## Effect of number of layers on the mean nearest-neighbour distance of AuBr (P4_2/ncm)

The aim is to find the number of layers at which the mean nearest-neighbour distance of AuBr (P4_2/ncm) reaches 2.4886 Å, within 0.0005 Å. This is determined by calculations with PBE+D3(BJ) in the unnamed code. No settings other than 1, 2, 3 and 5 layers are accessible to calculation.

The search begins at 5 layers, where the result is 2.4875 Å. The value from the first run was too low, and that run already used an extreme setting. So the search can only go one way. 2 layers comes next and gives 2.4906 Å.

With the target bracketed by the runs at 2 layers and 5 layers, the next run is placed at 3 layers, giving 2.4887 Å. This result lies within the tolerance, and the search ended.